Which of 9 films that contain sulfur has an electron affinity of 4.652 eV, within 0.060 eV? The electron affinity is calculated with PBEsol in VASP, one candidate at a time. The table below gives the band gap of every candidate, taken from earlier calculations.

| candidate | crystal structure | film | band gap (eV) |
|---|---|---|---|
| Cd5SeS4(11-20) | R3m | 6.2 Å | 1.69 |
| Cd2TeS(11-20) | P3m1 | 8.7 Å | 1.56 |
| ZnCd3Se2S2(11-20) | R3m | 10.3 Å | 1.48 |
| ZnHgSeS(11-20) | R3m | 4.1 Å | 1.73 |
| CdHgS2(100) | Pca2_1 | 10.8 Å | 0.95 |
| Mg5SeS4(11-20) | R3m | 6.0 Å | 2.86 |
| PbSnS2(010) | Amm2 | 6.2 Å | 0.68 |
| ZrS2(010) | P2_1/c | 12.7 Å | 0.71 |
| LaSO(110) | Cmce | 10.7 Å | 1.76 |

For films that contain sulfur, earlier results suggest that a larger band gap usually comes with a smaller electron affinity, so the choice follows that trend.

The search begins with Mg5SeS4(11-20), and the result is 3.122 eV. Since the value falls short of the target, we turn to a crystal with a smaller band gap, ZnHgSeS(11-20) (1.73 eV). Its result is 3.985 eV. A linear estimate places the target near a band gap of 0.86 eV. The next candidate is CdHgS2(100) (0.95 eV), the closest of those remaining, with a result of 4.773 eV. A candidate with a larger band gap should bring the value down. The next one is ZnCd3Se2S2(11-20), whose band gap is 1.48 eV, and it gives 4.320 eV. Taken together, the results so far and the rule that guided the search place the wanted crystal at a band gap between 0.95 eV and 1.48 eV. None of the untried candidates falls in that range, so the search ends without a match. The closest result was that of CdHgS2(100), at 4.773 eV.